The question here is which pressure gives GaBSbP (P3m1) a mean nearest-neighbour distance of 2.1119 Å, within 0.0020 Å, and we settled it with PBEsol calculations in Quantum ESPRESSO 7.5. The available runs are restricted to 0, 1.5, 3 and 6 GPa, and intermediate settings were not computed.

At 1.5 GPa, the starting point, the result is 2.1362 Å. So far the result is too high. Because pressure usually brings the atoms closer together, the search continued with 3 GPa and obtained 2.1280 Å. The last two runs, joined by a straight line, suggest roughly 5.9 GPa, and the nearest setting we could use, 6 GPa, yields 2.1106 Å. With this the target of 2.1119 Å is met within the tolerance, and the search is complete.

Taken together, the runs described above are shown in the table below in the sequence in which they were done.

```
pressure (GPa)  mean nearest-neighbour distance (Å)
1.5                                          2.1362
3                                            2.1280
6                                            2.1106
```